**Target minimum direct gap for GaAl3N4 (I-42m): search over biaxial strain in the (100) plane**

For GaAl3N4 (I-42m), we look for the biaxial strain in the (100) plane at which the minimum direct gap equals 3.12 eV to within 0.01 eV. Each run uses PBEsol in Quantum ESPRESSO. We can run the calculation at -4.5, -3, -1.5 and 0 %, but not at any other setting.

The first run, at 0 %, gives 3.29 eV.

Run one was made at the edge of the available settings. Its value was too high, which leaves settings on one side only. Setting -3 % comes next and gives 3.12 eV. That meets the target of 3.12 eV within the tolerance. The search ends after two runs.